BN (zinc blende) and biaxial strain in the (001) plane: a step-by-step search for a wanted phonon-limited electron mobility at 300 K normal to the strained plane

The task is to find the biaxial strain in the (001) plane at which BN (zinc blende) has a phonon-limited electron mobility at 300 K normal to the strained plane of 2050.8 cm²/(V s), give or take 80.0 cm²/(V s). We use PBEsol in Quantum ESPRESSO 7.5 and try one setting after another. For the mobility, the bands were fitted to HSE06 in VASP, and the electron–phonon couplings come from a GGA in Quantum ESPRESSO. Only -4.5, -3, -1.5 and 0 % are available as settings for the runs, and any answer must be chosen from among them.

A first run at −3 % gives us 2210.6 cm²/(V s). This is too high, but from a single run we cannot yet tell which way to go, so we make a second run at −4.5 %. It gives 2736.9 cm²/(V s). Since the result got worse, we go in the opposite direction to −1.5 % and obtain 1806.3 cm²/(V s). The target 2050.8 cm²/(V s) lies between the results for −3 % and −1.5 %, which are neighbouring settings, yet neither result falls within the tolerance. The closer of the two is −3 %, with 2210.6 cm²/(V s). A straight line between the two results would reach the target at about −2.4 %.